**Screening crystals of three elements for one particular volume per atom**

Among 10 crystals of three elements, we look for a volume per atom of 10.08 Å³, within 0.70 Å³. Calculations with PBEsol in SIESTA 5.4.2 handle one candidate at a time.

For every candidate, the mean atomic mass is already known:

| candidate | structure | mean atomic mass (u) |
|---|---|---|
| Li2CdPb | P-6m2 | 83 |
| Nb3MoN4 | P-6m2 | 54 |
| TiTaAl2 | I4/mmm | 71 |
| HfSnO4 | I4_1/amd | 60 |
| VOF | R-3 | 29 |
| SnPbSe2 | R-3m | 121 |
| Ca3SbAs | Pm-3m | 63 |
| CoPtSi | P6_3/mmc | 94 |
| Al3Cu2Ag | P2/m | 53 |
| WSnO5 | Pmm2 | 55 |

In earlier results for crystals of three elements, those with a higher mean atomic mass mostly had a larger volume per atom. This rule shapes which candidate comes next.

The search opens with CoPtSi. Its volume per atom is 12.29 Å³. The result is too high. The next pick is Li2CdPb, with a lower mean atomic mass of 83 u. It returns 21.51 Å³. With Li2CdPb, the value went the wrong way. The mean atomic mass clearly does not tell the whole story. We continue. We are above the target and therefore move to a lower mean atomic mass. For Al3Cu2Ag, at 53 u, we find 14.26 Å³. By a linear estimate, the target sits at a mean atomic mass of about 36 u. The best match left is VOF, whose mean atomic mass is 29 u. The calculation gives 10.61 Å³. This crystal matches 10.08 Å³ closely enough. The search is over.